### Searching among crystals with the fcc structure for a chosen Drude plasma energy

The task is to find, among 11 crystals with the fcc structure, one whose Drude plasma energy equals 6.602 eV to within 0.200 eV. Candidates are calculated one after another with LDA, using Elk. The atomic positions and cell shapes come from a prior relaxation at the PBEsol level. The table below lists the candidates together with their Fermi velocity, as obtained in earlier calculations.

```
candidate  mean Fermi velocity (×10⁵ m/s)
Ca                                   3.44
Ag                                  14.17
Al                                  15.05
Ti                                   3.59
Y                                    3.65
Cu                                  10.96
Pt                                   4.33
Rh                                   6.20
Pd                                   2.97
Au                                  13.31
Re                                   7.45
```

For crystals with the fcc structure, earlier work suggests a general tendency: where the Fermi velocity is higher, the Drude plasma energy is mostly higher as well. The search makes use of this.

The first calculation, for Al, yields 12.582 eV.

Since the value is too high, the next candidate should have a lower Fermi velocity. Pt, with 4.33 ×10⁵ m/s, gives 8.906 eV.

The result exceeds the target, and the search turns to a lower Fermi velocity. The choice is Ca, at 3.44 ×10⁵ m/s, which yields 3.867 eV.

Linear estimation gives a Fermi velocity of about 3.92 ×10⁵ m/s for the target. Among the candidates left, Y lies nearest at 3.65 ×10⁵ m/s, and its result is 4.417 eV.

No crystal emerged from this search. According to the results and the rule that steered it, the crystal in question ought to have a Fermi velocity of between 3.65 ×10⁵ m/s and 4.33 ×10⁵ m/s, but none of the candidates still untried lies there. The nearest value, 4.417 eV, belonged to Y.